For BaCoO2 (P3_121), which share of Ba replaced by Sr brings the mean nearest-neighbour distance to 2.0156 Å, give or take 0.0030 Å? We find out by running LDA in the unnamed plane-wave code. Keep in mind that the runs are limited to 0, 33.3, 66.7 and 100 %.

We start at 0 % and get 2.0381 Å. We started at the edge of the range and landed too high. From here the search can only go one way, so we try 66.7 %. This gives 1.9969 Å. Going by a straight line through the two latest runs, the target sits at about 36 %. We run at 33.3 % and obtain 2.0165 Å. That meets the target, so we stop after three runs.